# Finding the pressure at which SiGe7 (Cm) reached a chosen volume per atom

The aim of this part was to find the pressure at which the volume per atom of SiGe7 (Cm) reached 21.3 Å³, within 0.1 Å³. To answer this, calculations were run with r2SCAN in VASP 6.6.1. For this question, the available settings were 0, 1, 2 and 4 GPa, and each run used one of these values.

The first setting tried was 0 GPa, and the result was 22.4 Å³. At this point the value was too high. From physics, pressure lowers the volume per atom. Following this, 2 GPa was run next and gave 21.9 Å³. From a straight line through the two most recent runs, the target lay at about 4.4 GPa. The next run was made at 4 GPa, the nearest available setting, and gave 21.4 Å³. This was within the tolerance of the target, so the search ended.